The question is which of 15 films that contain aluminium has a surface energy of 2.59 J/m², within 0.06 J/m². I calculated the surface energy for one candidate at a time, with EAM in LAMMPS 22 Jul 2025.

I looked up the mean nearest-neighbour distance for each candidate in earlier calculations. The table below lists them.

```
candidate	crystal structure	film	mean nearest-neighbour distance (Å)
Al3Ag(010)	C2/m	7.4 Å	2.77
Al5Ni(001)	P2/m	6.6 Å	2.62
AlCu4(10-11)	R-3m	4.5 Å	2.47
Al2NiCuPt(11-20)	P3m1	4.1 Å	2.54
AlPb(100)	C2/m	5.3 Å	2.90
Al5Ni2(11-20)	R-3m	4.3 Å	2.54
Al3CoNi2(10-10)	P-3m1	7.0 Å	2.42
Al4Ni3(001)	C2/m	4.6 Å	2.37
AlNiCu2(11-20)	P3m1	8.0 Å	2.52
AlCu3(100)	Pmmn	8.3 Å	2.47
Al2CoNi2(010)	Imm2	5.3 Å	2.45
Al5Ag(100)	C2/m	21.2 Å	2.84
Al2CoNi(110)	P4/mmm	4.0 Å	2.45
TiAl4Cu(010)	Amm2	3.9 Å	2.73
Al3Cu2(0001)	P-3m1	5.0 Å	2.45
```

The choice was guided by earlier results for films that contain aluminium. In those, a larger mean nearest-neighbour distance mostly came with a lower surface energy. Al5Ag(100) came first. Its surface energy is 0.98 J/m². The result is below the target. I moved to a crystal with a smaller mean nearest-neighbour distance, Al3CoNi2(10-10) with 2.42 Å. It comes out at 2.58 J/m². That matches the target of 2.59 J/m². The search ends with this crystal, after two runs.